At which share of In replaced by Al does the mean nearest-neighbour distance of InP (zinc blende) come to 2.435 Å, within 0.006 Å? We answer this with PBE calculations in CP2K. Runs are possible only at 0, 25, 50, 75 and 100 %.

Starting at 25 % gives 2.475 Å. The value is too high. With one run the direction is unknown, so we try 50 %, which gives 2.447 Å. The step helped but fell short, so we go further, to 100 %, which gives 2.386 Å. Between 50 % and 100 % lies the target, so we run at 75 %. It gives 2.417 Å. The search ends without a match. Between the neighbouring settings 50 % and 75 % the result crosses 2.435 Å, but neither falls within tolerance. 50 % comes closest, with 2.447 Å, and a straight line between the two gives about 60 %.